We look among 13 crystals that contain indium for a Young's modulus of 47.29 GPa, within 7.00 GPa. The Young's modulus is computed for a single candidate at a time, using r2SCAN in the unnamed code. For each candidate, the mean nearest-neighbour distance comes from earlier calculations. They are listed here.

```
candidate	mean nearest-neighbour distance (Å)
Ga4In2As3P3 (P1)	2.42
In5Sb2P3 (I-4m2)	2.64
GaIn2B3P3N3 (P31m)	1.81
Al3GaIn2As6 (P3m1)	2.49
InBi (zinc blende)	2.93
Sc2AlInO6 (R3)	1.98
ZnIn2Se4 (I-4)	2.51
In6AsN5 (P31m)	2.20
AlIn3Sb3As (R3m)	2.65
Al2GaInSb4 (Pmm2)	2.68
ScInO3 (R3c)	2.08
In2SbP (P-4m2)	2.66
AlInO3 (R32)	1.97
```

The choice follows a trend seen in earlier results for crystals that contain indium. In these crystals, the Young's modulus mostly falls as the mean nearest-neighbour distance rises. A larger mean nearest-neighbour distance usually means a lower Young's modulus.

The search begins with In6AsN5. The calculation gives 127.69 GPa. The result is above the target. We turn to a crystal with a larger mean nearest-neighbour distance: ZnIn2Se4, at 2.51 Å. Its result is 48.94 GPa. The search ends with ZnIn2Se4. Its value of 48.94 GPa matches the target of 47.29 GPa.